**Which value of the biaxial strain in the (0001) plane gives LaYO3 (P3m1) the required band gap**

We want the biaxial strain in the (0001) plane that brings the band gap of LaYO3 (P3m1) to 3.92 eV, with a tolerance of 0.01 eV. To find it, we run calculations with PBE in SIESTA at several settings. Only the settings -1.2, 0, +1.2 and +2.4 % are open to us, so we work with these.

At 0 %, the first calculation gives 3.99 eV. Since the result is too high and one point says nothing about the trend, we also try -1.2 %. This gives 4.06 eV. Using a linear estimate through the last two points gives about +1.2 %. The nearest setting is +1.2 %, and there the value is 3.93 eV. We are within the tolerance now, and the search stops.